The aim is to find the biaxial strain in the (001) plane at which InN (rock salt) has a density of 8.184 g/cm³, to within 0.010 g/cm³. Calculations were performed with SevenNet-l3i5 using SevenNet. The search is restricted to the computed settings, namely -2.4, -1.6, -0.8 and 0 %.

The search begins at -0.8 %, where the result is 8.262 g/cm³. As stretching a crystal usually lowers its density, and the value obtained so far was too high, the search continued with 0 %. The result was 8.186 g/cm³. This is within the tolerance, and the search ends here.